We look for the biaxial strain in the (001) plane that brings the mean nearest-neighbour distance of RuSi (CsCl type) to 2.506 Å, to within 0.002 Å, with AM05+SOC calculations run in VASP 6.6.1. The available settings are -1.6, -0.8, 0, +0.8 and +1.6 %, and no others.

Starting point: 0 %, giving 2.516 Å. The value so far is too high. Since stretching a crystal usually moves its atoms apart, the next setting is -0.8 %, which gives 2.507 Å. The result is close enough to 2.506 Å, and the search ends here.